The question now is at which share of As replaced by Sb the longitudinal speed of sound of CdSiAs2 (I-42d) reaches 3.637 km/s, to within 0.040 km/s. I answer it with SevenNet-l3i5 calculations in SevenNet 0.13.0. I can only run the calculation at 0, 25, 50, 75 and 100 %, so I will restrict the search to these settings.

The first run, at 75 %, gives 3.487 km/s.

Too low, then. I do not yet know which way to move, so I try 25 %, which gives 3.879 km/s.

A linear estimate based on the last two runs points to about 56 %. At 50 %, the nearest available setting, the result is 3.620 km/s.

That is within the tolerance, so I stop here.